This entry searches 17 crystals of space group R-3m that contain fluorine for one with a density of 4.919 g/cm³, within 0.100 g/cm³. Each candidate is calculated in turn with PBEsol in GPAW. For every candidate, the mean atomic mass is known in advance. Here it is:

```
candidate    mean atomic mass (u)
CsYF4                        49.6
NaYF4                        31.3
KNaF2                        25.0
CaSnF4                       39.1
SrCdF4                       46.0
BaGeF6                       40.5
CsBiF4                       69.6
KLuF4                        48.3
KIF2                         51.0
YOF                          41.3
BaCuCl2F2                    51.6
TlCuF4                       57.3
Cs4CdNi3F12                  52.4
Cs4Ni3HgF12                  56.8
BaZnCl2F2                    51.9
SrSnF4                       47.1
Na4VSiF12                    22.2
```

Among crystals of space group R-3m that contain fluorine, a higher mean atomic mass has mostly gone with a higher density in earlier results. That is a useful guide for picking the next candidate.

The search starts with KNaF2, which gives 2.707 g/cm³. Since the result is below the target, a crystal with a higher mean atomic mass comes next. SrSnF4, at 47.1 u, gives 4.864 g/cm³. The result falls within the tolerance, so this crystal is the answer and no more candidates need checking.